### Screening of crystals that contain oxygen for a target elastic constant C44

The question is which of 9 crystals that contain oxygen has an elastic constant C44 of 19.71 GPa, within 3.00 GPa. The elastic constant C44 is calculated for one candidate at a time with LDA in VASP 6.6.1.

The formation energy of each candidate is known from earlier calculations and is listed in the following table.

| candidate | structure | formation energy (eV/atom) |
|---|---|---|
| MgZnSi2O6 | R3 | -2.88 |
| Ca2ZrPbO6 | P4/mmm | -2.67 |
| MgZnO2 | P3m1 | -2.36 |
| BaSrTi2O6 | Fm-3m | -3.56 |
| NbO2 | rutile | -2.96 |
| ZrSnO3 | cubic perovskite | -2.67 |
| Sr2ZrPbO6 | P4/mmm | -2.83 |
| TaAlPb2O6 | P4/mmm | -2.58 |
| Ba2Pt3O8 | R-3m | -1.60 |

For crystals that contain oxygen, previous calculations indicate that the elastic constant C44 is mostly lower where the formation energy is higher. The candidates are selected on this basis.

The search begins with Ca2ZrPbO6. Its elastic constant C44 is 48.61 GPa.

The value lies above the target. Choosing a higher formation energy, the next candidate is MgZnO2 at -2.36 eV/atom, giving 44.61 GPa.

Since the value is too high, the search moves to a higher formation energy and takes Ba2Pt3O8 (-1.60 eV/atom), which yields 20.52 GPa.

With this result the search among the crystals is complete, after three runs.